### A search among crystals that contain copper for a prescribed Fermi velocity

The question addressed here is which of 10 crystals that contain copper has a Fermi velocity of 2.3 ×10⁵ m/s, within 0.3 ×10⁵ m/s. The Fermi velocity is calculated with LDA in FLEUR MaX-R8.1, one candidate at a time. The calculations were performed on structures relaxed beforehand with rev-vdW-DF2. Prior to the search, the mean atomic mass of each candidate is known. These values are given below.

| candidate | mean atomic mass (u) |
|---|---|
| CuAgSn2 (P4mm) | 102.2 |
| Cu2SeS (P4mm) | 59.5 |
| CuBr2 (CdI2 type) | 74.5 |
| CuO (wurtzite) | 39.8 |
| AlCuTe2 (Amm2) | 86.4 |
| ZnCuO2 (P4mm) | 40.2 |
| AlCuSe2 (Amm2) | 62.1 |
| CuCl2 (R-3m) | 44.8 |
| In2CuAg (P4mm) | 100.3 |
| CuO (P4/nmm) | 39.8 |

Among crystals that contain copper, a higher mean atomic mass has mostly gone with a higher Fermi velocity in earlier results, and the search makes use of this. Starting with ZnCuO2, the calculation gives a Fermi velocity of 5.2 ×10⁵ m/s. With the value too high, CuO (wurtzite) is chosen next for its lower mean atomic mass of 39.8 u. Its result is 2.2 ×10⁵ m/s. The result matches the target of 2.3 ×10⁵ m/s, so this is the crystal that was looked for.